## Setting the ionisation energy of AlInP2 (R3m) by variation of thickness of a film with (11-20) faces

At which thickness of a film with (11-20) faces does the ionisation energy of AlInP2 (R3m) reach 5.75 eV, within 0.02 eV? This is determined by calculations with PBE in Quantum ESPRESSO 7.5. Only the settings 4, 8.1, 12.1 and 16.2 Å are available for calculation.

The search begins at 12.1 Å, which gives 5.44 eV. Below target. To learn the direction, 4 Å is tried next: 5.75 eV. This falls within the tolerance, so no further settings were tried.